Goal: find which of 13 crystals of space group I4/mmm that contain copper has a Young's modulus of 165.00 GPa, within 4.00 GPa. Candidates are calculated one at a time with EAM in LAMMPS.

Known mean nearest-neighbour distance of the candidates, from earlier calculations:

| candidate | mean nearest-neighbour distance (Å) |
|---|---|
| NiCu2Pt | 2.534 |
| Al2Cu | 2.570 |
| Cu5Ag3 | 2.703 |
| CuAg3 | 2.829 |
| Cu8Pt | 2.523 |
| Fe5Cu3 | 2.555 |
| CoCu3 | 2.544 |
| Cu2AgAu | 2.703 |
| Cu2AgPt | 2.637 |
| Cu2Pb | 2.714 |
| CoCu8 | 2.540 |
| Ni3Cu4 | 2.521 |
| Co2NiCu | 2.513 |

The choice is guided by earlier results for crystals of space group I4/mmm that contain copper: there, a larger mean nearest-neighbour distance mostly means a lower Young's modulus.

1. The first calculation, for Cu2Pb, gives 61.91 GPa.
2. Below target. The next candidate, Co2NiCu, has a smaller mean nearest-neighbour distance of 2.513 Å and gives 181.09 GPa.
3. A straight line through the last two results meets the target at a mean nearest-neighbour distance of about 2.540 Å, so we calculate CoCu8, the nearest remaining at 2.540 Å, and get 135.63 GPa.
4. A straight line through the last two results puts the target at a mean nearest-neighbour distance of about 2.523 Å. Of the remaining candidates, Cu8Pt comes nearest (2.523 Å) and gives 147.86 GPa.
5. The result is below the target, so the next candidate has a smaller mean nearest-neighbour distance. Ni3Cu4, at 2.521 Å, gives 163.00 GPa.

The target of 165.00 GPa is met, and the search ends with this crystal.